This section looks for a minimum direct gap of 1.53 eV among 12 crystals that contain phosphorus, with a tolerance of 0.20 eV. Calculations use G0W0@PBE in VASP and are done one by one. Structures were taken from an earlier relaxation with PBEsol. The candidates and their known mean atomic mass are listed here.

```
candidate,mean atomic mass (u)
GaPO4 (I-4),27.45
AlGa2Sb2P (I-4m2),73.49
CsSbP2O8 (P-3),37.05
In4AsP3 (Amm2),78.39
Ga3As2P (P6_3mc),65.00
AlInP2 (R3m),50.94
Al2AsP (Pmn2_1),39.96
Mg3PH3 (Pm-3m),15.27
Al2GaP3 (I-4m2),36.10
AlGaIn2P4 (Cm),56.28
LiBeP (P4/nmm),15.64
Ga2AsP (Pmn2_1),61.34
```

Earlier data on crystals that contain phosphorus show a trend. A higher mean atomic mass mostly comes with a smaller minimum direct gap. AlGa2Sb2P is calculated first. The minimum direct gap is 1.25 eV. Too low. Next is Ga3As2P, whose mean atomic mass is lower at 65.00 u. The result is 1.48 eV. That is within the tolerance, so this crystal is the one sought. The search took two runs.